## Ga2SeS (single layer): setting the maximum zone-centre vibration frequency by means of the share of Ga replaced by Al

A search was made for the share of Ga replaced by Al at which the maximum zone-centre vibration frequency of Ga2SeS (single layer) equals 433 cm⁻¹ to within 7 cm⁻¹, using PBEsol as implemented in GPAW 26.7.0. Calculations are available only at 0, 16.7, 50, 83.3 and 100 %, so the search is confined to these settings.

The value obtained at 100 %, the starting point, is 487 cm⁻¹.

With the first run placed at one end of the range of settings and its result too high, the remaining candidates all lay on one side, and the following run, at 50 %, gave 437 cm⁻¹. This is close enough to the target of 433 cm⁻¹, and the search ended after two runs.